Picking a crystal by its volume per atom among crystals that contain arsenic

Target: a volume per atom of 23.832 Å³, with a tolerance of 0.300 Å³, from a pool of 8 crystals that contain arsenic. We calculate candidates one by one with PET-OMat-S in UPET. For all candidates the mean atomic mass is known in advance:

```
candidate   structure  mean atomic mass (u)
BaRu2As2       I4/mmm                 97.86
AlGa2As2N        Imm2                 55.05
AlTlAsP            Cc                 84.31
Al2GaAsP2        P3m1                 43.43
AlSbAs2         P-4m2                 74.65
Co2SbAsS2        P2_1                 63.11
Ga3AlAs4        P-4m2                 66.98
Li4NiPdAs4       C2/m                 49.26
```

For crystals that contain arsenic, earlier results point to a pattern: when the mean atomic mass is higher, the volume per atom is mostly larger as well. We choose candidates with that in mind.

First up is Li4NiPdAs4, which gives 17.680 Å³. Too low, which points to a higher mean atomic mass. AlSbAs2, at 74.65 u, gives 28.620 Å³. A linear estimate through the last two points suggests a mean atomic mass near 63.54 u. Co2SbAsS2, with 63.11 u, is the nearest candidate left, and it gives 15.593 Å³. The linear estimate from the last two results is a mean atomic mass of about 70.41 u. Of those left, Ga3AlAs4 is nearest at 66.98 u: 23.746 Å³. The search stops with this crystal, since it is the one we were looking for.